## Required biaxial strain in the (0001) plane for a given band gap of ZnS (P6_3mc)

I want to know at what biaxial strain in the (0001) plane the band gap of ZnS (P6_3mc) comes to 2.757 eV, within 0.008 eV, and I determine this from rSCAN calculations run in GPAW 26.7.0. Structural relaxation was done separately, with PBEsol, before the calculations reported here. Runs are available only at -1.6, -0.8, 0, +0.8 and +1.6 %.

My first setting was −0.8 %, which gives 2.820 eV. That is too high, and one run does not tell me which direction to go, so I tried −1.6 % next. It gives 2.821 eV. That step went the wrong way, so I switched to +0.8 % on the other side. It gives 2.759 eV. The result is within tolerance of the target, so no further runs are needed. Total: three runs.